The study searches 15 crystals that contain strontium for one with a formation energy of -3.654 eV/atom, within 0.100 eV/atom. We compute the formation energy for one candidate after another, using optB88-vdW in SIESTA 5.4.2. Earlier calculations give the volume per atom of each candidate, as the table lists.

| candidate | volume per atom (Å³) |
|---|---|
| SrLiZrNbO6 (F-43m) | 13.5 |
| SrC2 (I4/mmm) | 19.1 |
| SrZn5 (P6/mmm) | 18.2 |
| NaSrAs (half-Heusler) | 30.9 |
| SrO (NiAs type) | 17.1 |
| SrZnO2 (P4/mmm) | 14.2 |
| BaSrNbBiO6 (I-4) | 15.6 |
| BaSrF4 (R-3m) | 17.9 |
| Sr3Ti2SnO9 (P4/mmm) | 12.8 |
| Sr2TiSnO6 (I4/m) | 13.0 |
| Sr2NbInO6 (Fm-3m) | 14.0 |
| Sr3As2 (R-3c) | 37.1 |
| BaSr2Sn3O9 (P4/mmm) | 14.3 |
| Sr3As2 (Immm) | 39.7 |
| SrTiO3 (cubic perovskite) | 12.1 |

The search draws on earlier results for crystals that contain strontium, in which the formation energy is mostly higher where the volume per atom is larger.

Our first calculation, on Sr3Ti2SnO9, returns -3.221 eV/atom.

The result exceeds the target. We therefore pick SrTiO3, whose volume per atom is smaller at 12.1 Å³, and obtain -3.636 eV/atom.

That meets the target of -3.654 eV/atom: SrTiO3 gives -3.636 eV/atom, after two runs in total.